**Target minimum direct gap for LiInTe2 (I-42d): a search over the biaxial strain in the (001) plane**

To find the biaxial strain in the (001) plane for which the minimum direct gap of LiInTe2 (I-42d) is 2.14 eV (within 0.01 eV), I ran a series of HSE06 calculations in VASP. Prior to these calculations, the crystal structures were relaxed with PBE. Only 0, +1.5, +3 and +4.5 % can be used as settings.

Starting at +4.5 %, I obtain 2.03 eV.
The value from the first run, taken at an end of the range, was too low. The settings left to try all lie on the same side of it. Of these, +3 % is next, with a result of 2.06 eV.
A straight line through the last two runs reaches the target at about -1.0 %. The nearest available setting is 0 %, which gives 2.14 eV.
That is close enough to the target of 2.14 eV, and no further runs were needed.